Among 13 crystals that contain strontium, I looked for one with a mean nearest-neighbour distance of 3.02 Å, within 0.04 Å, calculating the mean nearest-neighbour distance with r2SCAN in VASP 6.6.1 for one candidate at a time.

Below is the mean atomic mass of every candidate, which did not need to be calculated:

| candidate | mean atomic mass (u) |
|---|---|
| SrMnSn (P4/nmm) | 87.09 |
| Sr2TiSnO6 (I4/m) | 43.78 |
| Sr4IBr7 (Cm) | 86.39 |
| NaSrAs (half-Heusler) | 61.84 |
| SrTa2Bi2O9 (I4/mmm) | 72.25 |
| Sr2CrO4 (I4/mmm) | 41.60 |
| Ba2SrTi3O9 (P-3m1) | 43.32 |
| SrSnBi2 (I4/mmm) | 156.07 |
| SrCaZr2O6 (P4/mmm) | 40.61 |
| BaSrCl4 (P4/mmm) | 61.12 |
| Sr2ZrHfO6 (P4mm) | 54.09 |
| Sr2CuWO6 (Fm-3m) | 51.86 |
| Sr2ZrTaO6 (I4/m) | 54.34 |

In earlier results for crystals that contain strontium, the mean atomic masses and mean nearest-neighbour distances mostly rise together, a higher mean atomic mass going with a larger mean nearest-neighbour distance. I used this when choosing among the candidates. The search began with Ba2SrTi3O9, which gave 2.15 Å. The result being too low, the next candidate was SrMnSn, which has a higher mean atomic mass (87.09 u). It gave 3.04 Å. The search can stop here, as this crystal matches the target value, 3.02 Å.